Locating the target mean nearest-neighbour distance in a screen of crystals that contain niobium

Using PBE+U in SIESTA, we calculate the mean nearest-neighbour distance of 12 crystals that contain niobium one by one until one reaches 1.8784 Å within 0.0200 Å.

The mean atomic mass is available for all candidates:

| candidate | mean atomic mass (u) |
|---|---|
| NbVS5 (Pmn2_1) | 43.4 |
| NbVO5 (Cm) | 32.0 |
| Li2TaNbO6 (R-3) | 38.4 |
| TaNbO5 (Cmcm) | 50.6 |
| TaNb2VO10 (Pm) | 41.3 |
| NbCrF6 (I4/mmm) | 32.4 |
| TaNbH2O6 (R3) | 37.2 |
| K2TaNbO6 (Fm-3m) | 44.8 |
| K2TaNbO6 (R3m) | 44.8 |
| NbVSe5 (Pmn2_1) | 77.0 |
| TaNbO5 (C2/m) | 50.6 |
| Nb2Pb3O8 (C2) | 72.0 |

Earlier results show that for crystals that contain niobium the mean atomic mass and the mean nearest-neighbour distance mostly rise together: a higher mean atomic mass, a larger mean nearest-neighbour distance. The choice follows this rule.

1. Run 1, NbVSe5: 2.4458 Å.
2. This is too high, so next is a crystal with a lower mean atomic mass: TaNb2VO10, with 41.3 u. It gives 1.8354 Å.
3. The last two results, joined by a straight line, point to a mean atomic mass near 43.8 u. Among those left, NbVS5 at 43.4 u is closest, and it gives 2.2102 Å.

With all three runs done, the search has not reached its target of 1.8784 Å. The mean atomic mass sought should fall between 41.3 u and 43.4 u, as the results and the search rule indicate, but the untried candidates all lie outside that range. The closest value, 1.8354 Å, belongs to TaNb2VO10.